## The lattice parameter b of Ba2CdGeO5 (Pmm2) as a function of pressure

To pin down the pressure at which Ba2CdGeO5 (Pmm2) had a lattice parameter b of 8.088 Å, within 0.020 Å, a series of PBE runs was made in VASP. Only a fixed set of settings was available for the simulations: 0, 3, 6 and 12 GPa.

The search began at 0 GPa, which gave 8.525 Å.

With the current value too high, the search drew on a basic fact: pressure usually shortens the lattice parameters. Following it, the next run was made at 3 GPa and gave 8.394 Å.

According to a linear estimate from the last two points, the target lay at about 10.0 GPa. The run at 12 GPa, the nearest setting, gave 8.093 Å.

The value was within the tolerance of the target, which ended the search after three runs.

Each run mentioned above is listed here in the order in which it was done.

```
pressure (GPa)  b (Å)
0               8.525
3               8.394
12              8.093
```